For TeO2 (P4_12_12), the biaxial strain in the (001) plane giving a density of 6.022 g/cm³ within 0.010 g/cm³ is located with SCAN+rVV10 calculations in VASP. Results can be obtained at 0, +1, +2 and +3 % and at no intermediate or additional settings.

A first run is made at 0 %, giving 6.119 g/cm³. It is known that stretching a crystal usually lowers its density. With the current value too high, +1 % was therefore chosen next, and 6.021 g/cm³ was obtained.

The target of 6.022 g/cm³ is thus met within the tolerance, and the search is concluded after two runs. From interpolation between the runs, about +0.99 % would give exactly 6.022 g/cm³.